Calculations with PBE+D3 in CP2K are used to find the pressure at which the effective hole mass of KBr (rock salt) equals 1.14 mₑ within 0.01 mₑ. Runs are restricted to 0, 1, 2 and 3 GPa, and the search is confined to these settings.

The first run, at 0 GPa, gives 1.43 mₑ. The first run used the setting at one end of the range, and its result was too high. Only settings on one side remain, so the next run used 2 GPa, which gave 1.22 mₑ. By a straight line through the last two runs, the target lies at about 2.8 GPa. Taking the nearest setting, 3 GPa, the result is 1.15 mₑ. Since the result is within the tolerance, the search ends.